Here we search for the share of V replaced by Nb that gives VB2 (P6/mmm) a lattice parameter a of 3.1193 Å, with a tolerance of 0.0060 Å, by running SevenNet-l3i5 calculations in SevenNet 0.13.0. Runs are available at 0, 33.3, 66.7 and 100 % and at no other settings.

The first run, at 0 %, gives 2.9960 Å.

The value from the first run, made at the end of the range, is too low. The remaining settings all lie on one side, so 33.3 % comes next. It yields 3.0482 Å.

The straight line through our last two points crosses the target near 79 %. Running at 66.7 %, the closest setting, gives 3.0856 Å.

Drawing a straight line through the last two results, we expect the target near 97 %. We run at 100 %, the closest setting we can use, and get 3.1207 Å.

With 3.1207 Å at 100 %, the target is met, and the search is done after four runs.

It helps to collect all the runs in one place, so the table below gives them in the order they were made.

\begin{tabular}{lr}
\hline
share replaced (\%) & a (Å) \\
\hline
0 & 2.9960 \\
33.3 & 3.0482 \\
66.7 & 3.0856 \\
100 & 3.1207 \\
\hline
\end{tabular}